We want to find the share of Cd replaced by Hg at which CdNi2Pb (P-6m2) has a density of 9.8 g/cm³, within 0.1 g/cm³. The runs are done with PBE, using VASP 6.6.1. It is worth stating the constraint explicitly: the only settings available for runs are 0, 33.3, 66.7 and 100 %.

A first run at 100 % yields 11.8 g/cm³. With the first run at one end of the range and its value too high, there is only one direction left to search. 33.3 % comes next and yields 10.5 g/cm³. The step helped but fell short, so we push on to 0 %, which yields 9.9 g/cm³. This result is within the tolerance, so the search is finished.

The table below lists every run described above, in the order in which they were made.

| share replaced (%) | density (g/cm³) |
|---|---|
| 100 | 11.8 |
| 33.3 | 10.5 |
| 0 | 9.9 |